Find one of 11 crystals that contain tellurium whose density is 4.30 g/cm³, within 0.10 g/cm³. You compute the candidates one after another using PBE in VASP.

For each candidate you already know the mean atomic mass, as listed here.

```
candidate,structure,mean atomic mass (u)
MgCd2TeSe2,P4/mmm,89.1
Mg3Te2O,P4mm,57.4
MgTe,wurtzite,76.0
GeSb2Te4,P6mm,118.1
Zn2BeTeS2,P6/mmm,55.2
Sn2TeSe,R-3m,111.0
PbTe2,I-42d,154.1
Zn3BeTe4,P1,89.4
ZrNbTe3,P2_1/m,113.4
RbP3Te2,P3m1,72.3
NaRhTe,P-6m2,84.5
```

For crystals that contain tellurium, previous calculations show that mean atomic mass and density mostly rise together. A higher mean atomic mass thus points to a higher density, and we choose accordingly. First you compute Zn3BeTe4 and get 5.32 g/cm³. That is too high, so the next candidate has a lower mean atomic mass: Mg3Te2O, with 57.4 u. It gives 4.06 g/cm³. The value is too low. Next is RbP3Te2, whose mean atomic mass of 72.3 u is higher, and the result is 4.24 g/cm³. That matches the target of 4.30 g/cm³, and the search ends after three runs.